The question is which pressure brings the volume per atom of TaRuS4 (P2_1/c) to 16.3 Å³, within 0.1 Å³. Calculations with CHGNet 0.3.0 in the chgnet package answer it. The available settings are 0, 5, 10 and 15 GPa. No others can be run.

First setting: 0 GPa. Result: 17.4 Å³. So far the result is too high. Since pressure lowers the volume per atom, the next setting is 10 GPa. It gave 15.5 Å³.

A straight line through the last two runs reaches the target near 5.8 GPa. The nearest available setting is 5 GPa. It gives 16.3 Å³. This is within the tolerance. The search ends.